### On the choice of pressure for a given density of TlPbI2Br (Pmmm)

At what pressure does TlPbI2Br (Pmmm) attain a density of 6.440 g/cm³, to within 0.030 g/cm³? Calculations with PBEsol in CP2K are used to answer this. Calculations are available only at the following settings: 0, 0.5, 1, 1.5 and 2 GPa.

The initial setting is 0 GPa. This gives 5.872 g/cm³. The result up to this point is too low. Given that pressure raises the density, the setting 1 GPa is examined next. It gives 6.188 g/cm³. A linear estimate from the two latest runs gives approximately 1.80 GPa. The nearest available setting is 2 GPa, where the result is 6.453 g/cm³. With this result inside the tolerance, the search is complete after three runs.